### Screening crystals of space group Imm2 for a chosen mean nearest-neighbour distance

Which of these 12 crystals of space group Imm2 has a mean nearest-neighbour distance of 2.5897 Å? We accept anything within 0.0300 Å and check candidates one by one with PBE calculations in the unnamed plane-wave code.

The mean atomic mass is known for each crystal on the list:

| candidate | mean atomic mass (u) |
|---|---|
| HfSi2SnO8 | 40.11 |
| VNiAg | 72.50 |
| ZrTi2Nb2N5 | 44.28 |
| AlIn6BP6N2 | 58.79 |
| Sc2GeTe2S2 | 68.84 |
| AlIn2SbP2 | 73.39 |
| ZrHfNbN3 | 67.44 |
| In2GeTe2S2 | 88.80 |
| HfNbGeO6 | 48.89 |
| HfTiMoO6 | 46.48 |
| Si2N2O | 20.04 |
| ZrSi2SnC2 | 48.35 |

To choose the next candidate, we lean on earlier results for crystals of space group Imm2, which show that those with a higher mean atomic mass mostly have a larger mean nearest-neighbour distance.

We start with AlIn6BP6N2, and its mean nearest-neighbour distance comes out as 2.1788 Å. This is below the target. The next crystal is In2GeTe2S2, whose mean atomic mass of 88.80 u is higher. It gives 2.6442 Å. The result exceeds the target. The next choice, VNiAg, has a lower mean atomic mass of 72.50 u and gives 2.5833 Å. This result is close enough to 2.5897 Å, which makes it the crystal we were after.